This search goes through 15 crystals that contain silicon to find one with a formation energy of -0.3988 eV/atom within 0.0500 eV/atom. The calculations use PBEsol in VASP 6.6.1, one crystal at a time. The following table lists the volume per atom of each candidate, taken from earlier calculations.

<table>
<tr><th>candidate</th><th>volume per atom (Å³)</th></tr>
<tr><td>CoSiGe (P4/nmm)</td><td>13.52</td></tr>
<tr><td>SiSnC (C2/m)</td><td>16.99</td></tr>
<tr><td>Ti3WSi4 (Pm)</td><td>14.26</td></tr>
<tr><td>NiIr3Si2Ge2 (Pm)</td><td>14.29</td></tr>
<tr><td>HfSi2SnC2 (Imm2)</td><td>14.66</td></tr>
<tr><td>Si3Ge5 (P3m1)</td><td>21.59</td></tr>
<tr><td>Co3NiSi8 (C2/m)</td><td>12.56</td></tr>
<tr><td>ZrSi2N4 (R3m)</td><td>10.38</td></tr>
<tr><td>CaCd3Si (P4/nmm)</td><td>22.60</td></tr>
<tr><td>Co2Ni3Si10 (Immm)</td><td>12.68</td></tr>
<tr><td>Al2SiO5 (Cmcm)</td><td>9.30</td></tr>
<tr><td>Si3GeSn2P8 (Pm)</td><td>23.69</td></tr>
<tr><td>FeCoSi2 (P2_1)</td><td>10.69</td></tr>
<tr><td>Si2GeSn (Fmm2)</td><td>25.26</td></tr>
<tr><td>Ir4SiGe3 (Pm)</td><td>15.09</td></tr>
</table>

Earlier results for crystals that contain silicon show that those with a larger volume per atom mostly have a higher formation energy. This guides the choice of the next candidate.

The search begins with HfSi2SnC2. Its calculated formation energy is -0.0095 eV/atom. The result lies above the target. We therefore move to a smaller volume per atom and calculate Co2Ni3Si10 (12.68 Å³), which yields -0.5459 eV/atom. Following a straight line through the last two results, the target should lie near a volume per atom of 13.22 Å³. The closest remaining candidate, CoSiGe at 13.52 Å³, gives -0.3743 eV/atom. This is the crystal that was looked for, so the search ends here.